On the pressure required for a given Fermi velocity of Os (hcp)

Calculations with PBE, performed in VASP 6.6.1, are used to determine the pressure at which Os (hcp) attains a Fermi velocity of 7.79 ×10⁵ m/s, to within 0.01 ×10⁵ m/s. The set of settings at which calculations were possible is limited to 0, 1.5, 3, 4.5 and 6 GPa.

The first calculation, at 0 GPa, gives 7.68 ×10⁵ m/s.

A value that is too low at an extreme setting leaves only one direction open. Accordingly, 3 GPa was examined next, and it gave 7.75 ×10⁵ m/s.

A straight line through the last two results reaches the target at about 4.7 GPa. The nearest available setting is 4.5 GPa, which gives 7.79 ×10⁵ m/s.

This value meets the target of 7.79 ×10⁵ m/s within the tolerance, so no further runs are required.